Calculations at the PBEsol level in VASP are used here to find at which share of Hf replaced by Zr the lattice parameter b of Hf6CN5 (C2/m) equals 3.2380 Å, within 0.0020 Å. Runs are possible only at the following settings: 0, 16.7, 66.7, 83.3 and 100 %.

At 83.3 %, the first result is 3.2301 Å. The result lies below the target. To find out which way to move, a second run is made at 16.7 %, giving 3.1990 Å. Wrong direction. Turning to the other side, 100 % gives 3.2390 Å. With this result inside the tolerance, no further runs are needed.